Suppose we need the Debye temperature of HfC (rock salt) to be 521.1 K, to within 0.9 K. At which pressure does that happen? Calculations with PET-OMAD-S in UPET 0.3.1 can tell us. Before you choose, check which settings are available. The calculations exist only for 0, 4, 8 and 12 GPa.

Our first try is at 0 GPa, and it gives 502.7 K. The first run already used a setting at the end of the range, and its value came out too low. That leaves only the settings on one side of it, so the next run uses 4 GPa. It gives 514.4 K. Using a straight line through the two latest results, the estimate is about 6.3 GPa. The closest setting we can use is 8 GPa, and it yields 521.5 K. Since this lies within the tolerance, no further runs are needed.